Pressure as a means of fixing the basal-plane Drude plasma energy of CuPt (R-3m)

The question is at which pressure the basal-plane Drude plasma energy of CuPt (R-3m) comes to 8.39 eV to within 0.02 eV. It is answered by calculations with r2SCAN in the unnamed plane-wave code. Calculations can be carried out at the following settings only: 0, 5, 10, 15 and 20 GPa.

The first run is made at 0 GPa and gives 8.05 eV. Since the result at the extreme setting was already too low, the search continues on the one remaining side with 10 GPa, which gives 8.29 eV. A straight line through the last two runs reaches the target at about 14.2 GPa. The nearest available setting is 15 GPa, which gives 8.39 eV. At 15 GPa, with 8.39 eV, the target is met. The search took three runs.